Which of 8 crystals that contain arsenic has a Fermi velocity of 5.2 ×10⁵ m/s, within 0.1 ×10⁵ m/s? We calculate the Fermi velocity one candidate at a time with LDA in SIESTA. The crystal structures used here had been relaxed beforehand with a different method, PBEsol.

The candidates and their known mean atomic mass are listed below.

<table>
<tr><th>candidate</th><th>structure</th><th>mean atomic mass (u)</th></tr>
<tr><td>FeNiAsBr</td><td>P3m1</td><td>67.34</td></tr>
<tr><td>MoAs</td><td>NiAs type</td><td>85.44</td></tr>
<tr><td>CrAs</td><td>NiAs type</td><td>63.46</td></tr>
<tr><td>FeAs</td><td>NiAs type</td><td>65.38</td></tr>
<tr><td>Nb2AsP</td><td>Imm2</td><td>72.93</td></tr>
<tr><td>InAs</td><td>rock salt</td><td>94.87</td></tr>
<tr><td>MnAs</td><td>NiAs type</td><td>64.93</td></tr>
<tr><td>NbMoAs2</td><td>P-6m2</td><td>84.67</td></tr>
</table>

Among crystals that contain arsenic, a higher mean atomic mass has mostly gone with a higher Fermi velocity in earlier results, which helped direct the search.

1. Starting with CrAs, the calculated Fermi velocity is 3.6 ×10⁵ m/s.
2. With the result too low, the search moves to FeNiAsBr, whose mean atomic mass of 67.34 u is higher, and obtains 1.8 ×10⁵ m/s.
3. The result for FeNiAsBr runs against the rule of thumb and away from the target, indicating that the mean atomic mass does not fully determine it. The search proceeds. To raise the result, we choose a crystal with a higher mean atomic mass, MoAs at 85.44 u, which gives 5.2 ×10⁵ m/s.

Since this result lies within the tolerance, the crystal is the one sought, and no further candidates were needed.